To find the biaxial strain in the (0001) plane at which W3MoSe8 (P-6m2) has a volume per atom of 18.69 Å³ (within 0.05 Å³), I ran a series of GFN1-xTB calculations with tblite. Only -3, -2, -1 and 0 % are available as settings for the runs.

At −3 %, the first result is 18.06 Å³. The value so far is too low, and since stretching a crystal usually gives it more volume, the next setting to try is −2 %, which gives 18.39 Å³. From a straight line through the last two runs, the target should be met at around −1.1 %. The closest setting is −1 %, and it gives 18.71 Å³. That meets the target within the tolerance, so we can stop here.

To keep track of everything, I have put all the runs in one table, in the order they were done.

```
strain (%),volume per atom (Å³)
-3,18.06
-2,18.39
-1,18.71
```